At which biaxial strain in the plane normal to [001] does the shortest interatomic distance of MgS (rock salt) come to 2.572 Å, within 0.002 Å? This was answered with r2SCAN calculations in the unnamed plane-wave code. Runs were possible only at 0, +0.5, +1.5, +2, +2.5 and +3 %.

A first calculation at 0 % returned 2.602 Å.

An initial value above the target, obtained at the limit of the range, left settings on only one side to try. Next was +0.5 %: 2.594 Å.

The last two results, joined by a straight line, pointed to about +1.87 %. The nearest setting was +2 %, which gave 2.572 Å.

The tolerance was met at this point, and the search for 2.572 Å was complete.